Matching a wanted linear thermal expansion coefficient at 300 K within crystals of space group Pm-3m

We search 15 crystals of space group Pm-3m for a linear thermal expansion coefficient at 300 K of 22.6 ×10⁻⁶/K, within 1.0 ×10⁻⁶/K. Each candidate is calculated in turn with PBEsol in Quantum ESPRESSO 7.5.

The Debye temperature of each candidate is known from earlier calculations. The values are listed below.

```json
[
  {"candidate": "La4PSe3", "elastic Debye temperature (K)": 282.2},
  {"candidate": "ScAl3N4", "elastic Debye temperature (K)": 1077.7},
  {"candidate": "Ba3SrCl8", "elastic Debye temperature (K)": 207.0},
  {"candidate": "Y4SeS3", "elastic Debye temperature (K)": 348.4},
  {"candidate": "Zr3HfN4", "elastic Debye temperature (K)": 622.7},
  {"candidate": "CaMg3O4", "elastic Debye temperature (K)": 825.6},
  {"candidate": "BaCa3S4", "elastic Debye temperature (K)": 373.4},
  {"candidate": "MgNi3C", "elastic Debye temperature (K)": 474.6},
  {"candidate": "InNi3N", "elastic Debye temperature (K)": 424.8},
  {"candidate": "Ca4TeS3", "elastic Debye temperature (K)": 377.3},
  {"candidate": "SrPb3Se4", "elastic Debye temperature (K)": 207.8},
  {"candidate": "Pb4SeS3", "elastic Debye temperature (K)": 222.0},
  {"candidate": "CaMg3S4", "elastic Debye temperature (K)": 533.2},
  {"candidate": "CsK3Br4", "elastic Debye temperature (K)": 150.1},
  {"candidate": "Li3AgCl4", "elastic Debye temperature (K)": 295.3}
]
```

Among crystals of space group Pm-3m, earlier results link a higher Debye temperature to a smaller linear thermal expansion coefficient at 300 K in most cases. This guides the search.

The search begins with Zr3HfN4, which gives a linear thermal expansion coefficient at 300 K of 6.1 ×10⁻⁶/K.

This is too low. So a crystal with a lower Debye temperature is next: Pb4SeS3, with a Debye temperature of 222.0 K. It gives 23.2 ×10⁻⁶/K.

This is the crystal that was looked for. The search took two runs.